We search 13 crystals that contain mercury for one with a mean nearest-neighbour distance of 2.657 Å. A deviation of up to 0.010 Å is accepted. Each candidate is calculated in turn with optB88-vdW in VASP.

The following table gives one known value per candidate, the mean atomic mass.

```
candidate	mean atomic mass (u)
Mg2Hg2TeSe2S (Pm)	95.92
HgPb2SeS2 (P-3m1)	126.35
Hg2SeS (Cm)	128.05
Be2HgP2 (P-3m1)	56.11
MgHgTeSe (R3m)	107.87
ScInHgC2 (P-4m2)	76.88
Cu2HgGeS4 (I-42m)	66.07
ZnHgSe2 (P3m1)	105.98
Hg2PCl (P3m1)	116.90
Cu2HgGeTe2S2 (Fmm2)	89.95
HgPt2Te3 (P-3m1)	162.26
Hg2S (Pn-3m)	144.41
CdHg3S4 (P-43m)	105.30
```

Within crystals that contain mercury, crystals with a higher mean atomic mass mostly show a larger mean nearest-neighbour distance. This comes from earlier results. It guides which candidate we try.

Be2HgP2 is the first candidate. It gives a mean nearest-neighbour distance of 2.346 Å. The result is too low. The search moves to a higher mean atomic mass. The next candidate is Hg2PCl, at 116.90 u. It yields 2.582 Å. Drawing a straight line through the two latest results gives a mean atomic mass of about 136.22 u. The nearest candidate left is Hg2SeS, with a mean atomic mass of 128.05 u. Its result is 2.625 Å. A linear estimate from the last two results points to a mean atomic mass of about 136.35 u. The closest remaining candidate is Hg2S, with 144.41 u. Its result is 2.651 Å. This value is close enough to 2.657 Å. The search is complete after four runs.